**Searching films with (111) faces that contain iron for a target maximum atomic spin moment**

This entry identifies which of 8 films with (111) faces that contain iron has a maximum atomic spin moment of 2.546 μB, within 0.020 μB. It calculates the maximum atomic spin moment for one candidate at a time with PBE in SIESTA 5.4.2. Before these calculations, a relaxation with PBEsol fixed the crystal structures. For each candidate, the density of states near the Fermi level is already known from earlier calculations:

```
candidate	crystal structure	film	DOS within 0.2 eV of the Fermi level (states/eV per atom)
Fe3Ge(111)	–	8 Å, Fe at the surface	0.65
GaFe3(111)	Cu3Au type	8.3 Å	0.88
Fe3Pt(111)	Cu3Au type	4.2 Å	1.16
Fe3Ni(111)	Cu3Au type	8.0 Å	1.12
Fe(111)	bcc	8.9 Å	1.13
Fe3Pt3Ge2(111)	–	8 Å, Pt at the surface	0.64
Fe3Os3Ge2(111)	–	8 Å, Os at the surface	1.04
Fe3Ni3Ge2(111)	–	8 Å, Ni at the surface	1.08
```

For films with (111) faces that contain iron, earlier results link a higher density of states near the Fermi level to a larger maximum atomic spin moment in most cases. The choice of the next candidate follows this trend.

The first candidate is Fe3Pt(111). Its maximum atomic spin moment is 2.909 μB.

That is too high, so the next candidate has a lower density of states near the Fermi level: GaFe3(111), with a density of states near the Fermi level of 0.88 states/eV per atom. It gives 2.539 μB.

This matches the target of 2.546 μB, and the search ends after two runs.